# Controlling the band gap of ZrS2 (P2_1/c) with the biaxial strain in the (001) plane

Runs with PBEsol in ABINIT were used to locate the biaxial strain in the (001) plane at which the band gap of ZrS2 (P2_1/c) equals 0.454 eV to within 0.020 eV. Runs are restricted to the following settings: -2.4, -1.2, 0, +1.2 and +2.4 %.

I started at 0 %, which gives 0.487 eV.

That is too high, and one run does not show which way to go, so the second run is at +1.2 %. It gives 0.570 eV.

The last change went in the wrong direction, so the next run is at -2.4 % on the other side. That gives 0.311 eV.

The results at -2.4 % and 0 % fall on either side of the target, so -1.2 % was chosen between them. It gives 0.401 eV.

The target of 0.454 eV lies between the results for the neighbouring settings -1.2 % and 0 %, but neither is within the tolerance. The closer one is 0 %, at 0.487 eV. A straight line between the two results reaches the target at about -0.5 %.